Setting the density of Ge2CO6 (C2) by biaxial strain in the (001) plane

At which biaxial strain in the (001) plane does the density of Ge2CO6 (C2) reach 4.11 g/cm³, within 0.01 g/cm³? PBEsol calculations in VASP are used to find out. Runs are available only at -1.6, -0.8, 0, +0.8 and +1.6 %.

A first calculation at +0.8 % yields 4.16 g/cm³. Because stretching a crystal usually lowers its density, a value that is too high calls for a move toward +1.6 %. That run gives 4.12 g/cm³. This is within the tolerance, and the search ends.